The question to be answered is at which biaxial strain in the (001) plane the density of MnNi5Pt6 (P4/mmm) reaches 15.98 g/cm³, within 0.02 g/cm³. It is answered by calculations with PET-OMat-S in UPET 0.3.1. Only a limited set of settings is available for the calculations, namely -1, 0, +1 and +2 %.

The search is begun at 0 %, where 15.86 g/cm³ is found. It is known that stretching a crystal usually lowers its density. With the current value too low, the setting is therefore moved to -1 %, and 15.97 g/cm³ is obtained. The required value, 15.98 g/cm³, is reproduced within the tolerance, and the search is concluded.